We now ask which of 15 crystals that contain magnesium has a shear modulus of 63.0 GPa, within 2.0 GPa. The shear modulus is calculated with MACE-MPA-0+D3(BJ) in MACE 0.3.16, one candidate at a time.

For reference, we list the mean nearest-neighbour distance of each candidate. These values come from earlier calculations.

```
candidate            mean nearest-neighbour distance (Å)
MgZnCdO3 (Cmc2_1)                                   2.01
Mg2ZnCd2S5 (Imm2)                                   2.43
MgZnSe2 (R3m)                                       2.49
Mg4HfSiO8 (F-43m)                                   1.88
MgZnSe2 (P6_3mc)                                    2.49
Mg2Zn4GaIn3O12 (Pm)                                 2.00
MgCd3Se2S2 (Cmm2)                                   2.52
Mg2Cd4SeS5 (P3m1)                                   2.50
MgSn5O6 (Cm)                                        2.13
MgCd2HgS4 (Cm)                                      2.49
Mg3Zn2CdO6 (Cm)                                     1.99
Mg2Zn4Ga3InO12 (Pm)                                 1.97
MgZnBr4 (P2/m)                                      2.64
CaMgPI (R3m)                                        2.78
MgZnCd2O4 (P3m1)                                    2.05
```

In earlier results for crystals that contain magnesium, crystals whose mean nearest-neighbour distance is larger mostly have a shear modulus that is lower. This gives us a reasonable order in which to try the candidates. For MgZnSe2 (P6_3mc), the first crystal we calculate, the shear modulus is 19.8 GPa. We are below the target, and a crystal with a smaller mean nearest-neighbour distance comes next: Mg4HfSiO8, at 1.88 Å. Its result is 72.2 GPa. A linear estimate gives a mean nearest-neighbour distance of about 1.99 Å. Among the remaining candidates, Mg3Zn2CdO6 comes closest at 1.99 Å. It gives 35.0 GPa. From a linear estimate based on the last two runs, the target should lie at a mean nearest-neighbour distance near 1.91 Å. The closest candidate left is Mg2Zn4Ga3InO12, with 1.97 Å. Its result is 40.4 GPa. At this point the search has found no crystal that fits. The wanted mean nearest-neighbour distance should lie between 1.88 Å and 1.97 Å, as the results and the guiding rule indicate, and no candidate left to try lies in that range. Across four runs, the closest value was 72.2 GPa, for Mg4HfSiO8.